We want to find the pressure at which Ta3NbRu4 (Pmmm) has a lattice parameter a of 3.043 Å, allowing a tolerance of 0.001 Å. The calculations use r2SCAN in VASP. The calculations are restricted to the following settings: 0, 1.5, 3 and 6 GPa.

A first calculation at 0 GPa gives a value of 3.053 Å. Because pressure usually shortens the lattice parameters, a result that is too high tells us which side of the range to try next. We therefore choose 1.5 GPa and obtain 3.048 Å.

Based on a linear estimate through the last two runs, the target should lie at about 3.0 GPa. At 3 GPa, the nearest available setting, the result is 3.043 Å. Since this matches the target of 3.043 Å within the tolerance, no further runs are needed.